Finding a crystal with a chosen ionisation energy among films that contain arsenic

The aim is to find which of 15 films that contain arsenic has an ionisation energy of 3.9 eV, to within 0.1 eV. The ionisation energy is calculated with PBE in GPAW 26.7.0, one candidate at a time. Earlier calculations provide the mean nearest-neighbour distance of every candidate, as listed in the following table.

```
candidate           crystal structure                    film  mean nearest-neighbour distance (Å)
In3AsP2(010)                     Imm2                  12.8 Å                                2.576
Al2Ga2InAs5(010)                   Cm                   6.2 Å                                2.493
AlGaInAs3(11-20)                 P3m1                   6.3 Å                                2.507
Li3As(11-20)                   P6/mmm                   4.5 Å                                2.429
CdPb2As2(100)                  Cmc2_1                   4.5 Å                                2.737
Na3AsS4(001)                  P-42_1c                   7.2 Å                                2.441
AlGa5As6(010)                      Cm                  12.2 Å                                2.480
Sr3Ca6BiAs2P3(110)                  –  9 Å, As at the surface                                2.893
AlBAs2(11-20)                     R3m                   3.7 Å                                2.109
GaAs(10-10)                  wurtzite                  14.0 Å                                2.470
AlGa2As3(100)                   I-4m2                   8.1 Å                                2.472
ZnSnAs2(11-20)                   P3m1                   4.2 Å                                2.476
AlBSbAs(11-20)                    R3m                   3.9 Å                                2.172
In2AsP(11-20)                     R3m                   6.4 Å                                2.586
AlInBAs3(11-20)                  P3m1                   3.9 Å                                2.261
```

Among films that contain arsenic, a larger mean nearest-neighbour distance has mostly gone with a lower ionisation energy in earlier results, and the choice of candidates is guided by this. The first candidate is AlGaInAs3(11-20), with an ionisation energy of 5.1 eV. Since the result exceeds the target, Sr3Ca6BiAs2P3(110) is chosen next for its larger mean nearest-neighbour distance of 2.893 Å. Its value is 3.4 eV. On a straight line through the two latest results, the target corresponds to a mean nearest-neighbour distance of about 2.779 Å. Among the remaining candidates CdPb2As2(100) is nearest, with 2.737 Å. Its value is 3.9 eV. This is the crystal sought, as its value is close enough to 3.9 eV.